### Search over the biaxial strain in the (0001) plane for a specified density in SiGe5N8 (R-3m)

For SiGe5N8 (R-3m), we look for the biaxial strain in the (0001) plane giving a density of 6.105 g/cm³, accepting results within 0.010 g/cm³. The calculations use PET-OMat-S in UPET 0.3.1. The permitted settings are fixed at -2.4, -1.6, -0.8 and 0 %, and no other values can be requested.

The first run, at 0 %, gives 6.024 g/cm³. At this point the result is too low. It is known that stretching a crystal usually lowers its density, so the search moves to -0.8 %, obtaining 6.111 g/cm³. This lies within the tolerance, so the search ends. Interpolated between runs, the exact value of 6.105 g/cm³ corresponds to about -0.745 %.